The task was to identify, among 11 crystals that contain aluminium, a crystal with a band gap of 4.13 eV ± 0.20 eV. I calculated candidates one by one using HSE06@PBE in GPAW. The geometries come from a prior relaxation with PBE. I list the candidates with their mean atomic mass, which was available before the search.

```
candidate            mean atomic mass (u)
AlBiO3 (R3m)                           57
AlGa7As7P (Cm)                         67
Al3GaP2N2 (Pm)                         30
YAlN2 (P-4m2)                          36
Al5GaSb6 (P3m1)                        78
AlGa5As6 (C222)                        69
Mg3Zn3Al3GaO12 (Cm)                    28
ZnAl2P2I2 (C2)                         62
Al3GaO6 (R32)                          25
AlInHgSe2O2 (C2)                       76
Al3As2PO12 (C2)                        25
```

Earlier results for crystals that contain aluminium show that those with a higher mean atomic mass mostly have a smaller band gap. I use this to guide the choice. I began with AlInHgSe2O2, whose band gap I calculated as 1.70 eV. The result is below the target. Next came AlBiO3, with a lower mean atomic mass of 57 u, which gave 4.00 eV. That matches the target of 4.13 eV within the tolerance, so this is the crystal I was after.